# Selection by effective hole mass among crystals that contain bismuth

Calculations with PBE in VASP 6.6.1 are used to identify, among 10 crystals that contain bismuth, a crystal with an effective hole mass of 4.239 mₑ, within 0.200 mₑ. Candidates are taken one at a time. Values of band gap from earlier calculations are available for all candidates and are given below.

| candidate | structure | band gap (eV) |
|---|---|---|
| TaPb2BiO6 | I4/m | 1.47 |
| ScAl2BiO6 | R32 | 2.47 |
| Ag3BiS3 | R3c | 0.91 |
| Al5BiSb4 | I-4m2 | 0.85 |
| Zr4Co4Bi3Sb | P-43m | 0.98 |
| YScBi2O6 | P3m1 | 1.94 |
| ScInBi2O6 | R3 | 2.92 |
| Cs3BiSbCl9 | P3m1 | 2.84 |
| Na3BiSbCl9 | P3m1 | 2.54 |
| Na2NbBiO6 | R3 | 0.90 |

Previous results for crystals that contain bismuth show band gap and effective hole mass rising together in most cases, those with a larger band gap having a larger effective hole mass. This was used to direct the search. For the first candidate, ScAl2BiO6, the effective hole mass comes out as 1.336 mₑ. The result lies below the target, so ScInBi2O6, whose band gap is larger at 2.92 eV, is calculated next. It yields 4.341 mₑ. As the result lies within the tolerance, the search ended with this crystal.